# BeO (P4_2/mnm): finding the biaxial strain in the (110) plane that gives a chosen minimum optical phonon frequency

The task is to find the biaxial strain in the (110) plane that gives BeO (P4_2/mnm) a minimum optical phonon frequency of 194.5 cm⁻¹, to within 0.7 cm⁻¹. The minimum optical phonon frequency is calculated with PBEsol in the unnamed plane-wave code. Only the settings 0, +1.5, +3 and +4.5 % can be computed.

A first calculation at 0 % gives 180.3 cm⁻¹.

With the first run at the edge of the range and its value too low, one side of the range is closed. The next run is at +3 %. Its value is 190.2 cm⁻¹.

The last two runs define a straight line. It meets the target at roughly +4.3 %, so the next run is at +4.5 %. The value is 194.2 cm⁻¹.

This lies within the tolerance. The search ends here.